Sought: one of 14 crystals that contain cadmium with a bulk modulus of 40 GPa, within 4 GPa. Candidates are calculated one at a time with PBE in VASP 6.6.1. Earlier calculations provide the volume per atom listed below for each candidate.

| candidate | structure | volume per atom (Å³) |
|---|---|---|
| In2CdSe4 | spinel | 27.696 |
| Mg2Zn3CdSe3S3 | P31m | 23.816 |
| Ga2CdO4 | spinel | 11.977 |
| ZnCd3SeS3 | P3m1 | 25.483 |
| Cd3Se2S | I-4m2 | 28.529 |
| MgCd2Se2S | Imm2 | 27.427 |
| YCd4BiO4 | P4/mmm | 19.083 |
| Mg4CdO5 | Immm | 10.516 |
| ZnCd4TeSe4 | R3m | 29.765 |
| MgCd2Se3 | P6_3mc | 28.851 |
| ZrHfCd2O6 | R3 | 13.631 |
| CsCdF3 | cubic perovskite | 18.980 |
| Li2CdSiS4 | I-4 | 21.259 |
| Na2Li4CdCl8 | I4/mmm | 21.129 |

Among crystals that contain cadmium, those with a larger volume per atom have mostly had a lower bulk modulus in earlier results, and the search uses this. For MgCd2Se3, the first candidate, the bulk modulus is 45 GPa. Too high. Next is a crystal with a larger volume per atom: ZnCd4TeSe4, at 29.765 Å³. It gives 44 GPa. The result is within the tolerance. This crystal is the one sought, found after two runs.